At which pressure does the minimum direct gap of H3C4S3N (P2_1/c) reach 0.707 eV, within 0.010 eV? Calculations with r2SCAN in VASP 6.6.1 answer this. The geometries come from an earlier relaxation with HSE06+D3. Calculations are available only at the following settings: 0, 0.5, 1 and 2 GPa.

The first run, at 0 GPa, gives 0.980 eV.

Starting at an extreme setting gave a value above the target. The remaining candidates therefore all lie on one side, and 0.5 GPa is tried next. The result is 0.887 eV.

A straight line through the last two runs reaches the target at about 1.47 GPa. The nearest available setting is 1 GPa, which gives 0.827 eV.

The last two runs, joined by a straight line, point to about 2.00 GPa. The run at 2 GPa, the nearest setting, gives 0.710 eV.

With this value inside the tolerance, no further runs are needed.